**Finding the pressure that gives BaTiO3 (P4mm) a chosen density**

For BaTiO3 (P4mm), we look for the pressure that gives a density of 6.44 g/cm³ within 0.02 g/cm³. The density is calculated with PET-OMAD-S, using UPET 0.3.1. Runs can be done at 0, 2, 4 and 8 GPa, and at no other setting.

Starting at 4 GPa, the calculation gives 6.27 g/cm³.

The next run uses 8 GPa and gives 6.43 g/cm³. This choice follows from two facts: the value so far is too low, and pressure raises the density. This is within the tolerance, so the search ends.